**Search among crystals that contain nickel for a given Fermi velocity**

This section looks among 14 crystals that contain nickel for one whose Fermi velocity lies within 0.2 ×10⁵ m/s of 3.4 ×10⁵ m/s. Each candidate was calculated in turn with r2SCAN+rVV10 in VASP 6.6.1.

The volume per atom of each candidate is known from earlier calculations and is listed in the following table.

```
candidate,volume per atom (Å³)
FeNi (WC type),11.02
Ni3Pt (Cu3Au type),11.80
Ni3Si (Cu3Au type),10.34
FeCoNi2 (Heusler),11.14
NiBi (NiAs type),19.05
NiSe2 (CdI2 type),18.12
FeNi3 (Cu3Au type),10.76
NiO2 (fluorite),8.38
NiSb (NiAs type),16.97
FeNi2Pt (Pmmm),12.15
NiMo (P4/mmm),12.88
InNiAu2 (P4/mmm),16.29
Ni3Pd (R-3m),11.76
Ni2AsI (R3m),20.06
```

The choice was guided by earlier results for crystals that contain nickel, in which a larger volume per atom mostly came with a higher Fermi velocity.

I began with Ni3Pd, which gave 3.1 ×10⁵ m/s. With the result too low, a larger volume per atom was called for, and NiMo (12.88 Å³) came next, giving 4.0 ×10⁵ m/s. I estimated the required volume per atom at about 12.13 Å³ with a straight line through the last two points. FeNi2Pt, at 12.15 Å³, was the closest match left and gave 3.5 ×10⁵ m/s. Its value matches the target of 3.4 ×10⁵ m/s within the tolerance, so this is the crystal I was looking for.